We are looking for a crystal with a net spin moment per atom of 0.29 μB, within 0.01 μB, among 10 crystals that contain selenium. The net spin moment per atom of each candidate is calculated with PBE in GPAW 26.7.0, one by one. The structures themselves were not relaxed in these calculations. That step had been done earlier with rev-vdW-DF2.

The table below collects the density of states near the Fermi level of each candidate, taken from earlier calculations.

| candidate | structure | DOS within 0.2 eV of the Fermi level (states/eV per atom) |
|---|---|---|
| ZnFeSe2 | P-4m2 | 0.79 |
| Cr2TeSe | P4mm | 0.80 |
| FeNiSe2 | P-4m2 | 0.82 |
| VWTe3Se | P3m1 | 0.29 |
| ReSnSe4 | P-3m1 | 0.44 |
| NbFeSe2S2 | P2/m | 0.46 |
| NbFeTe2Se2 | P2/m | 0.67 |
| VTeSe | P-6m2 | 0.55 |
| FeSbSe4 | P-6m2 | 0.57 |
| VMoSe4 | P-6m2 | 0.21 |

Among crystals that contain selenium, a higher density of states near the Fermi level has mostly gone together with a larger net spin moment per atom in earlier results. That helps decide which candidate to try.

1. First up is NbFeSe2S2, and its net spin moment per atom is 0.13 μB.
2. That falls short of the target, which points to a higher density of states near the Fermi level. The choice is VTeSe, with a density of states near the Fermi level of 0.55 states/eV per atom, and it comes out at 0.28 μB.

So this is the crystal we set out to find, and it took two runs to get there.